Using PBEsol in the unnamed code, we calculate the maximum zone-centre phonon frequency without LO shift of 12 crystals of three elements in sequence until one reaches 282 cm⁻¹ within 30 cm⁻¹. Each candidate's mean atomic mass, known in advance, is given in the table.

| candidate | structure | mean atomic mass (u) |
|---|---|---|
| LuCuO2 | R-3m | 68 |
| Mg3ZnO4 | Cmmm | 25 |
| Al3InSb4 | Pmm2 | 85 |
| Ga3Co2Ir | P4/mmm | 87 |
| CdZnS2 | Pmn2_1 | 60 |
| HfSnO4 | Pmma | 60 |
| ZrHfO4 | P2_1/m | 56 |
| TaW2Mo | P2/m | 161 |
| TiCoIr2 | P4mm | 123 |
| SiSnP2 | I-42d | 52 |
| HfTi3Ge2 | I4mm | 78 |
| SrCaSb | I4/mmm | 83 |

Guided by earlier results for crystals of three elements, in which the maximum zone-centre phonon frequency without LO shift is mostly lower where the mean atomic mass is higher, the search proceeds accordingly. The search begins with CdZnS2. Its calculated maximum zone-centre phonon frequency without LO shift is 322 cm⁻¹. Since the value lies above the target, we choose LuCuO2, a crystal with a higher mean atomic mass (68 u). It returns 685 cm⁻¹. Contrary to the expected trend, LuCuO2 moves the result away from the target. The mean atomic mass is clearly not the whole story. To lower the result, the search moves to a higher mean atomic mass with TiCoIr2 (123 u), which gives 277 cm⁻¹. After three runs, this crystal is identified as the one sought.